The question is which of 13 crystals of three elements has a formation energy of -2.11 eV/atom, to within 0.08 eV/atom. The formation energy is calculated for one candidate at a time with PBE in Quantum ESPRESSO.

Each candidate's mean atomic mass is already on hand and is given in the table below.

<table>
<tr><th>candidate</th><th>structure</th><th>mean atomic mass (u)</th></tr>
<tr><td>Co2IrSi6</td><td>I4/mmm</td><td>53.2</td></tr>
<tr><td>Pd2SiGe</td><td>Pmn2_1</td><td>78.4</td></tr>
<tr><td>MnFe5Co</td><td>Cm</td><td>56.2</td></tr>
<tr><td>Zr3Hf2C5</td><td>R-3m</td><td>69.1</td></tr>
<tr><td>CdPtPb</td><td>P4/nmm</td><td>171.6</td></tr>
<tr><td>AlIn5P6</td><td>Pm</td><td>65.6</td></tr>
<tr><td>CdSeO4</td><td>Pmn2_1</td><td>42.6</td></tr>
<tr><td>ScMnAu4</td><td>C2/m</td><td>148.0</td></tr>
<tr><td>CdPb2As2</td><td>Cmc2_1</td><td>135.3</td></tr>
<tr><td>SnSiO4</td><td>Ima2</td><td>35.1</td></tr>
<tr><td>AlGa3O6</td><td>R32</td><td>33.2</td></tr>
<tr><td>CaTiN2</td><td>P-6m2</td><td>29.0</td></tr>
<tr><td>HgPb3Te4</td><td>R-3m</td><td>166.6</td></tr>
</table>

Earlier results for crystals of three elements show that those with a higher mean atomic mass mostly have a higher formation energy, which guides the choice here. The calculation for CdSeO4, the first candidate, gives -0.84 eV/atom. Above target, hence a candidate with a lower mean atomic mass: AlGa3O6, with 33.2 u, giving -2.07 eV/atom. This crystal meets the target of -2.11 eV/atom, so no further candidates need checking.